### Finding the biaxial strain in the (11-20) plane at which BP (wurtzite) reaches a given volume per atom

At what biaxial strain in the (11-20) plane does the volume per atom of BP (wurtzite) reach 12.01 Å³, to within 0.02 Å³? We answer this with calculations using WC in SIESTA. We are restricted to the settings 0, +0.75, +1.5 and +2.25 %, and no other runs can be performed.

Starting at 0 %, we find 11.85 Å³. So far the value is too low. Since stretching a crystal usually gives it more volume, the next setting should lie on the side that corrects this, and we therefore try +1.5 %, which gives 12.16 Å³. The straight line through the two latest runs meets the target at about +0.77 %. Taking the nearest available setting, +0.75 %, we find 12.00 Å³. The result is within the tolerance of the target, so we stop here, having made three runs.

The table below lists all the runs described above, in the order in which they were made.

| strain (%) | volume per atom (Å³) |
|---|---|
| 0 | 11.85 |
| 1.5 | 12.16 |
| 0.75 | 12.00 |